To find which of 10 crystals that contain silicon came to a refractive index at 589 nm with excitons of 1.994, within 0.020, candidates were calculated singly in VASP 6.6.1 with G0W0+BSE. The geometries used here came from an earlier relaxation with PBEsol.

For all candidates, the mean atomic mass was known beforehand:

```
candidate,mean atomic mass (u)
Si5SnN8 (I-4),27
TiSi3O8 (Cmmm),22
Si5GeN8 (I-4),23
HfSi5N8 (I-4),31
Si3SnO8 (Cmmm),28
ZrSi3O8 (Cmmm),25
Si3Ge3N8 (R3),30
ZrSi5N8 (I-4),25
Si3GeO8 (Cmmm),24
SiC2N4 (Pn-3m),15
```

Earlier results for crystals that contain silicon showed that those with a higher mean atomic mass mostly had a higher refractive index at 589 nm with excitons, and this guided the choice of candidates.

ZrSi5N8 was calculated first. Its refractive index at 589 nm with excitons was 2.367.

To bring the value down, SiC2N4 was calculated next, its mean atomic mass being 15 u and thus lower. The result was 1.722.

The value lay below the target, so TiSi3O8, with a higher mean atomic mass (22 u), followed. It gave 1.999.

With this result the crystal sought was found, and no further candidates were calculated.